At what pressure does the lattice parameter c of Ga2In3AsP4 (R3m) reach 49.43 Å, to within 0.07 Å? We answer this with calculations using PBEsol in VASP. The set of available settings is limited to 0, 2, 4 and 8 GPa.

The first calculation is made at 4 GPa and gives 49.07 Å. The value so far is too low. Since pressure usually shortens the lattice parameters, the next setting should be 2 GPa, which gives 49.44 Å.

This result is close enough to the target, so no further runs are needed. By interpolation between the runs, the setting for exactly 49.43 Å is about 2.05 GPa.